### How to pick, from crystals of space group P-1 that contain oxygen, a crystal with a chosen minimum direct gap

We want to find, among 10 crystals of space group P-1 that contain oxygen, a crystal with a minimum direct gap of 2.54 eV, allowing 0.05 eV either way. The minimum direct gap is calculated for one candidate after another with PBEsol in the unnamed code. Here is the formation energy for each candidate, as found in earlier calculations.

```json
[
  {"candidate": "CsKTl2O2", "formation energy (eV/atom)": -0.973},
  {"candidate": "NbAlO4", "formation energy (eV/atom)": -2.781},
  {"candidate": "LuV4AgO12", "formation energy (eV/atom)": -2.383},
  {"candidate": "TaVO5", "formation energy (eV/atom)": -2.569},
  {"candidate": "NbAsO4", "formation energy (eV/atom)": -2.081},
  {"candidate": "SiGe2SnO8", "formation energy (eV/atom)": -1.944},
  {"candidate": "LuAgAs4O12", "formation energy (eV/atom)": -1.377},
  {"candidate": "LuTa4AgO12", "formation energy (eV/atom)": -2.747},
  {"candidate": "NbBiO4", "formation energy (eV/atom)": -2.177},
  {"candidate": "LuNb4AgO12", "formation energy (eV/atom)": -2.562}
]
```

When we look at earlier results for crystals of space group P-1 that contain oxygen, a higher formation energy tends to go with a smaller minimum direct gap. That gives us a sensible way to choose. First up is LuNb4AgO12, for which we obtain 2.39 eV. Too low. The next candidate should have a lower formation energy, so we take LuTa4AgO12, at -2.747 eV/atom, and get 2.52 eV. We are now close enough to the target of 2.54 eV, and this crystal is the one we wanted.